# Choosing the pressure at which BaSrZrHfO6 (P2/m) attains a required volume per atom

At which pressure does the volume per atom of BaSrZrHfO6 (P2/m) reach 13.648 Å³, to within 0.030 Å³? Calculations with SCAN in VASP are used to find out. A run may be requested at 0, 2, 4, 6 and 8 GPa, but not at any other setting.

The first run, at 2 GPa, gives 14.051 Å³.

The current value is too high. It is known that pressure lowers the volume per atom, so the appropriate next step is 6 GPa, for which the value is 13.739 Å³.

Drawing a straight line through the last two results, we expect the target at about 7.2 GPa. The nearest setting we can use is 8 GPa. It gives 13.597 Å³.

The search ends without a setting that fits. Between 6 GPa and 8 GPa, which sit next to each other among the available settings, the results bracket 13.648 Å³ but both miss the tolerance. The nearer one is 8 GPa, giving 13.597 Å³, and a straight-line estimate places the target at about 7.3 GPa.

Taken together, the runs form the table below, arranged in the order in which they were made.

| pressure (GPa) | volume per atom (Å³) |
|---|---|
| 2 | 14.051 |
| 6 | 13.739 |
| 8 | 13.597 |